### A search of crystals that contain gallium for a target mean nearest-neighbour distance

The task is to find, among 12 crystals that contain gallium, a crystal whose mean nearest-neighbour distance is 2.4392 Å, allowing a deviation of 0.0200 Å. We calculate the candidates one after another with MACE-MPA-0 in MACE. To guide the search we use the mean atomic mass, which is known for each candidate and shown in the following table.

| candidate | mean atomic mass (u) |
|---|---|
| Al3Ga2InN6 (Cm) | 34.9 |
| GaInO2 (P6_3/mmc) | 54.1 |
| Al2GaBP4 (Pm) | 32.3 |
| YGaO3 (R-3c) | 41.3 |
| AlGa3SbAs2P (Cm) | 67.3 |
| GaAuS2 (C2/m) | 82.7 |
| AlGa2InP2N2 (Pm) | 46.4 |
| AlGa3InSbAs4 (Cm) | 77.2 |
| AlGaAsN (R3m) | 46.4 |
| GaN (wurtzite) | 41.9 |
| Mg6ScAl2GaO12 (Pm) | 23.0 |
| Zn4AlGaO7 (P6_3/mmc) | 36.2 |

It helps to know a trend seen in earlier results for crystals that contain gallium: a higher mean atomic mass usually comes with a larger mean nearest-neighbour distance. We rely on this trend when picking candidates.

1. We begin with GaInO2. Its mean nearest-neighbour distance comes out as 2.1035 Å.
2. Because this is too low, the next run is for GaAuS2, a crystal with a higher mean atomic mass (82.7 u). It yields 2.4550 Å.

With this result we have found the crystal we were looking for, and no further candidates need to be examined.